# Biaxial strain in the (010) plane as a handle on the volume per atom of LiAl4Cu3O8 (C2)

Which biaxial strain in the (010) plane gives LiAl4Cu3O8 (C2) a volume per atom of 11.212 Å³, within 0.007 Å³? Calculations with PBEsol in VASP will tell us. The runs available to us cover -1.5, -1, -0.5 and 0 %, and nothing in between.

First we try 0 %, which gives 11.256 Å³. We are too high at this point. The physics helps here: stretching a crystal usually gives it more volume. So we move to -1 %, and that gives 11.164 Å³.

Drawing a straight line through these two points, the target falls at roughly -0.48 %. We go to -0.5 %, the closest setting we can use, and get 11.210 Å³. That is within the tolerance, so we stop.